How the biaxial strain in the (001) plane controls the band gap of Y3In5N8 (Cmm2)

We want to know the biaxial strain in the (001) plane for which the band gap of Y3In5N8 (Cmm2) comes to 1.297 eV within 0.020 eV. Calculations with LDA, carried out in GPAW 26.7.0, will tell us. The calculations in this exercise can only be run at the following settings: -2.4, -1.2, 0, +1.2 and +2.4 %.

A first run at +2.4 % gives a value of 0.870 eV.

Run one took an extreme setting and fell short. Settings on one side are all that is left. Trying 0 % gives 1.177 eV.

The linear estimate based on the last two runs is about −0.9 %. Since −1.2 % is the nearest setting we have, we run there and find 1.308 eV.

That is close enough to the target of 1.297 eV, and the search stops after three runs.

Here are all the runs from this section, listed in the order they were carried out.

```json
[
  {"strain (%)": 2.4, "band gap (eV)": 0.870},
  {"strain (%)": 0, "band gap (eV)": 1.177},
  {"strain (%)": -1.2, "band gap (eV)": 1.308}
]
```